Among 12 sheets that contain indium, the aim was to find one whose electron affinity is 2.36 eV, give or take 0.10 eV. Each candidate was calculated in turn with HSE06, using VASP. I should mention that the crystal structures were relaxed beforehand with PBE, not with the method used here.

For each candidate, the band gap is known from earlier work, and I've listed it below.

```
candidate     band gap (eV)
In2TlI3                 2.9
GaInS2                  2.8
Ga2In2TeS3              2.0
InBr                    3.1
Ga2In2Te2SeS            2.0
In4Te2SeS               2.0
InCl                    3.5
In2S3                   1.9
InI                     2.8
In2ICl                  2.6
InGeBiSe4               1.2
LiInCl4                 4.9
```

For sheets that contain indium, previous results suggest that where the band gap is larger, the electron affinity is mostly smaller. I let that guide the search.

InGeBiSe4 was calculated first and gave an electron affinity of 4.85 eV. That is too high, so the next candidate had a larger band gap: InBr, at 3.1 eV. It gave 2.38 eV. This crystal fits the target, so no further candidates needed checking.